# The volume per atom of Si3GeSeN4O (P1) as a function of biaxial strain in the (100) plane: locating the target

For Si3GeSeN4O (P1), we are looking for the biaxial strain in the (100) plane that gives a volume per atom of 13.16 Å³ within 0.03 Å³. Each run is a PBEsol calculation in the unnamed code. For now, the set of settings we can run is limited to -1.5, -0.75, 0 and +0.75 %.

At 0 %, the starting point, the result is 13.06 Å³. Our current value is too low, and stretching a crystal usually gives it more volume. That tells us which side to search, so the next setting was +0.75 %, giving 13.21 Å³. Settings 0 % and +0.75 % are neighbours, and the target of 13.16 Å³ lies between their results, but neither result is within the tolerance. The closest is +0.75 %, with 13.21 Å³. A straight line between the two results reaches 13.16 Å³ at about +0.50 %.